## Selection of crystals that contain aluminium by longitudinal speed of sound

This search looked among 11 crystals that contain aluminium for one with a longitudinal speed of sound of 5.769 km/s, within 0.200 km/s. Candidates were calculated one after another using optPBE-vdW in VASP. The mean atomic mass of every candidate was already known and is listed below.

| candidate | structure | mean atomic mass (u) |
|---|---|---|
| NbAlO4 | P2_12_12 | 31 |
| ZnAlSbSe | R3m | 73 |
| NaAlTe2 | I-42d | 76 |
| ZnAlSeN | R3m | 46 |
| Zn2AlAgTe4 | I-42m | 97 |
| ZnAlPSe | R3m | 51 |
| Mn2Al | I4/mmm | 46 |
| AlAuTe2 | I-42d | 120 |
| MnAl2 | P4/mmm | 36 |
| Zn2AlAuTe4 | I-42m | 108 |
| NaZn2AlTe4 | I-42m | 86 |

Among crystals that contain aluminium, a higher mean atomic mass mostly went with a lower longitudinal speed of sound in earlier results, and the search made use of this.

ZnAlPSe was taken as the first candidate. Its longitudinal speed of sound was 5.565 km/s. This was too low, so a crystal with a lower mean atomic mass came next: ZnAlSeN, with a mean atomic mass of 46 u. It gave 5.854 km/s. The search ended here, since this crystal was the one being looked for.